From a set of 12 films that contain germanium, a crystal with an ionisation energy of 4.98 eV is sought, with a tolerance of 0.08 eV. The ionisation energy is computed for one candidate at a time using PW91 in VASP 6.6.1. Prior to these calculations, all structures were relaxed with PBEsol.

The band gap of each candidate is known from earlier calculations and is listed below.

| candidate | crystal structure | film | band gap (eV) |
|---|---|---|---|
| SiGe4Sn(11-20) | P3m1 | 8.2 Å, H-capped | 0.97 |
| Sc2GeTe2Se2(010) | Imm2 | 8.5 Å | 0.56 |
| SiGe(110) | zinc blende | 3.9 Å, H-capped | 2.17 |
| Si3Ge(11-20) | R3m | 7.8 Å, H-capped | 1.20 |
| SiGe3(11-20) | P3m1 | 9.9 Å, H-capped | 1.15 |
| Ge2SnTe2Se(010) | Cm | 6.3 Å | 0.42 |
| SiGeN2O(001) | P2_1 | 9.6 Å | 2.67 |
| Ge2Sb2Te5(010) | Cm | 12.0 Å | 0.42 |
| Cs2GeCl6(111) | Fm-3m | 5.9 Å | 2.52 |
| GeSnO4(010) | P2_1/c | 4.6 Å | 2.07 |
| SiGeSn2(11-20) | R3m | 4.2 Å, H-capped | 1.69 |
| TaGe2Sb(11-20) | R3m | 3.7 Å | 0.51 |

Previous calculations on films that contain germanium show a tendency for the ionisation energy to be higher when the band gap is larger. This tendency informs the choice of the next candidate.

1. The first candidate is GeSnO4(010), whose ionisation energy comes out as 8.24 eV.
2. The target has been exceeded, which calls for a smaller band gap. The next candidate is Ge2SnTe2Se(010), with 0.42 eV, and the result is 4.66 eV.
3. The straight line through the two latest results reaches the target at a band gap near 0.57 eV. Sc2GeTe2Se2(010), whose band gap of 0.56 eV is the closest among those left, gives 4.76 eV.
4. A straight line through the last two results places the target at a band gap of about 0.87 eV. Of the remaining candidates, SiGe4Sn(11-20) comes closest, at 0.97 eV, and gives 4.56 eV.
5. Against the expected trend, SiGe4Sn(11-20) lies further from the target than before. The band gap evidently does not determine the result alone, and the search proceeds. As the result is too low, a candidate with a larger band gap is taken next. For Si3Ge(11-20) (1.20 eV), the calculation gives 4.74 eV.
6. A linear estimate from the two most recent results puts the target near a band gap of 1.51 eV. The nearest remaining candidate is SiGeSn2(11-20) (1.69 eV), which yields 5.03 eV.

This crystal meets the criterion, and no further candidates need to be examined.